The question here is at which biaxial strain in the (001) plane the volume per atom of Ca2In (Pnma) reaches 32.248 Å³, within 0.070 Å³. I answered it with r2SCAN calculations in VASP 6.6.1. The calculations can only be done at -1, 0, +1 and +2 %.

A first run is made at +1 %. It gives 32.711 Å³. So far the result is too high. Since stretching a crystal usually gives it more volume, the next setting should be 0 %. The run with 0 % gives 32.247 Å³. This value is close enough to 32.248 Å³. No further runs are needed.